Which of 12 crystals of three elements has a formation energy of -0.464 eV/atom, within 0.090 eV/atom? We answer this by calculating one candidate at a time with PBEsol in Quantum ESPRESSO 7.5.

Previous calculations provide the mean nearest-neighbour distance of all candidates, and we summarise them in the table that follows.

| candidate | structure | mean nearest-neighbour distance (Å) |
|---|---|---|
| CuGeTe2 | P4/mmm | 2.798 |
| Mg4Tl3Ag | Im-3m | 3.051 |
| TiAlO3 | R3c | 1.900 |
| Ge3SnTe4 | Pmmm | 2.967 |
| ScB2C2 | P4/mbm | 1.705 |
| Si3Sn2C5 | R3m | 1.948 |
| Ga2IrRu | Heusler | 2.596 |
| Sc4AlN5 | I4/m | 2.154 |
| TiTaNb2 | Heusler | 2.817 |
| Na2CuO2 | P-3m1 | 2.196 |
| SnTe2O6 | Pa-3 | 1.916 |
| Al2CuO4 | spinel | 1.919 |

For crystals of three elements, earlier results indicate that the formation energy is mostly higher when the mean nearest-neighbour distance is larger. The next candidate is chosen with this in mind.

The first candidate is TiAlO3. Its formation energy comes out as -2.926 eV/atom. Too low. The next candidate should have a larger mean nearest-neighbour distance, so we take Mg4Tl3Ag, whose mean nearest-neighbour distance is 3.051 Å. Result: -0.081 eV/atom. Joining the two latest results by a straight line, we expect the target near a mean nearest-neighbour distance of 2.896 Å. We take Ge3SnTe4, whose mean nearest-neighbour distance of 2.967 Å is nearest, and obtain -0.122 eV/atom. A straight line through the two latest points gives a mean nearest-neighbour distance of about 2.266 Å. The nearest candidate left is Na2CuO2 (2.196 Å), which gives -0.713 eV/atom. From a linear estimate through the two most recent results, the target should lie at a mean nearest-neighbour distance of about 2.521 Å. The next candidate is Ga2IrRu, with 2.596 Å, and it gives -0.425 eV/atom. This crystal is therefore the one we were looking for, and the search ends after five runs.